**Strain along [110] under uniaxial stress needed to reach a target mean nearest-neighbour distance in FeNi (P4/mmm)**

We look for the strain along [110] under uniaxial stress at which the mean nearest-neighbour distance of FeNi (P4/mmm) equals 2.516 Å, allowing a tolerance of 0.001 Å. The answer comes from calculations with PBE in CP2K 2026.2. Calculations are available only at the following settings: -3, -2, -1 and 0 %.

We begin at 0 %, where the calculation gives 2.524 Å. Because stretching a crystal usually moves its atoms apart, a result that is too high tells us which side to search on. The next run uses -2 % and gives 2.507 Å. The last two results, joined by a straight line, reach the target at about -0.9 %. Taking the nearest available setting, -1 %, gives 2.516 Å. This is close enough to 2.516 Å to stop, after three runs in total.